Finding the pressure at which Ge2SeS (R-3m) reaches a target mean nearest-neighbour distance

Goal: find the pressure that gives Ge2SeS (R-3m) a mean nearest-neighbour distance of 2.7022 Å, to within 0.0010 Å. Method: r2SCAN in GPAW. Only 0, 0.5, 1 and 2 GPa can be used as settings.

Starting at 0 GPa gives 2.7284 Å. The current result is too high. We know that pressure usually brings the atoms closer together. So we move to 0.5 GPa. The result there is 2.7215 Å. Draw a straight line through the last two points. It hits the target near 1.90 GPa. The next run is at 2 GPa and gives 2.7024 Å. The result lies within the tolerance, so the search is over.